Here the question is which of 10 crystals that contain indium has a width of the top valence band of 0.23 eV, within 0.04 eV. To answer it, I calculate the width of the top valence band with PBEsol in the unnamed code, one crystal at a time. For each candidate, the shortest interatomic distance is known from earlier calculations and is given here.

| candidate | structure | shortest distance (Å) |
|---|---|---|
| CdIn2Te4 | I-4 | 2.80 |
| Zn3InGaO6 | R3m | 1.90 |
| In2O3 | corundum | 2.13 |
| InP | zinc blende | 2.54 |
| InP | Pm-3n | 2.56 |
| In2HgTe4 | I-4 | 2.81 |
| In2Si2O7 | C2/m | 1.62 |
| CdIn2Se4 | P-42m | 2.61 |
| InHO2 | Pmn2_1 | 1.07 |
| InGaZnO4 | R3m | 1.91 |

Among crystals that contain indium, a larger shortest interatomic distance mostly goes with a larger width of the top valence band, as earlier results show. This tells me which candidate to try.

I start with CdIn2Te4, whose width of the top valence band comes out as 1.03 eV. To bring the value down, I go to a crystal with a smaller shortest interatomic distance: In2O3 (2.13 Å). It gives 0.22 eV. This crystal meets the requirement, so no further candidates need to be checked.